The aim is the share of Ge replaced by Si at which Ge (diamond) has a volume per atom of 23.779 Å³ (tolerance 0.200 Å³). Runs were done with PBE in Quantum ESPRESSO 7.5. There are no runs outside 0, 12.5, 50, 75 and 100 %, so intermediate settings cannot be checked.

First run, at 50 %: 21.895 Å³. Below the target, and one run cannot tell which way to move. At 100 %: 20.433 Å³.

That step went the wrong way, so next is 0 %, on the other side: 23.853 Å³. That is within the tolerance of the target, so the search stops here after three runs. Interpolated between the runs, 23.779 Å³ exactly corresponds to about 1.9 %.